Suppose we need a crystal with a minimum optical phonon frequency of 33.31 cm⁻¹, within 3.00 cm⁻¹, and we have 12 crystals of space group P3m1 that contain antimony to choose from. The minimum optical phonon frequency is calculated with MACE-MPA-0 in MACE, one candidate at a time. The bulk modulus of each candidate is already known from earlier calculations, and the table below lists it.

| candidate | bulk modulus (GPa) |
|---|---|
| Al2GaB3Sb6 | 66.51 |
| Al6Sb2As3P | 68.80 |
| Al4B4Sb5As3 | 73.92 |
| AlGa5Sb3As3 | 54.30 |
| InNi2AuSb | 105.77 |
| FeMoSbP | 119.18 |
| SrZn2SbAs | 47.50 |
| B3SbAsP | 144.92 |
| In8Sb3As3P2 | 48.15 |
| InNi2AgSb | 90.62 |
| In6Sb2P3N | 56.89 |
| InNi2CuSb | 103.80 |

For crystals of space group P3m1 that contain antimony, earlier results suggest that a higher bulk modulus usually goes together with a higher minimum optical phonon frequency. This gives us a useful hint about which candidate to try next.

We begin with In6Sb2P3N, whose minimum optical phonon frequency comes out as 20.08 cm⁻¹. That falls short of the target, so we move to a higher bulk modulus and calculate Al6Sb2As3P (68.80 GPa). The result is 43.79 cm⁻¹. From a linear estimate based on the last two results, the target lies at a bulk modulus of about 63.54 GPa. Among those left, Al2GaB3Sb6 is nearest (66.51 GPa) and gives 32.34 cm⁻¹. So this is the crystal we were looking for, with a result close enough to 33.31 cm⁻¹. The search took three runs.